# A search among crystals of space group P-3m1 for a given mean nearest-neighbour distance

One of 11 crystals of space group P-3m1 with a mean nearest-neighbour distance of 1.7987 Å, within a tolerance of 0.0300 Å, is sought. The candidates are calculated in turn with rev-vdW-DF2, using Quantum ESPRESSO. The mean atomic mass of each candidate is already known and is listed in the table below.

| candidate | mean atomic mass (u) |
|---|---|
| TiTaTe4 | 123.2 |
| In2TeSe | 109.1 |
| InGe2SbTe5 | 113.3 |
| Ga2TeSe | 86.5 |
| WTeSe | 130.1 |
| P | 31.0 |
| Ga2Ge2Se5 | 75.5 |
| Al2TeSe | 65.1 |
| CdGe2I6 | 113.2 |
| SnTeSe | 108.4 |
| AlP2N3 | 21.8 |

Among crystals of space group P-3m1, earlier results indicate that the mean nearest-neighbour distance is mostly larger where the mean atomic mass is higher. The candidates are selected with this in mind.

For the first candidate, SnTeSe, the calculation gives 2.9090 Å. A crystal with a lower mean atomic mass is needed because the last value is too high. The choice falls on AlP2N3 (mean atomic mass 21.8 u), which gives 1.8178 Å. Since this value lies within the tolerance, the crystal is identified as the one that was sought, two runs having been made in all.